Using PBE in VASP, we went through 10 crystals that contain germanium one candidate at a time, looking for one with a mean nearest-neighbour distance of 2.04 Å, within 0.03 Å.

The mean atomic mass of each candidate is already available, as the following table shows.

| candidate | structure | mean atomic mass (u) |
|---|---|---|
| Si5Ge3 | R3m | 44.8 |
| Zr2Zn4SiGeN8 | P1 | 41.0 |
| ZrSi2Ge2SnN8 | Pm | 37.4 |
| Co2NiIrGe2 | P-4m2 | 85.7 |
| Mg7GeN6 | Ibam | 23.3 |
| MgGeSeS | R3m | 52.0 |
| Si3Ge | P-4m2 | 39.2 |
| Ge5Sn | R32 | 80.3 |
| Ge2CO6 | C222 | 28.1 |
| Hf3GeO8 | C2/m | 61.3 |

In earlier results for crystals that contain germanium, candidates with a higher mean atomic mass mostly also had a larger mean nearest-neighbour distance, so we let the mean atomic mass steer the search. For Si5Ge3, the first candidate, we obtain 2.39 Å. This is too high, so we turn to a crystal with a lower mean atomic mass: Mg7GeN6, whose mean atomic mass is 23.3 u. It gives 2.02 Å. The result falls within the tolerance, so this is the crystal the search was after.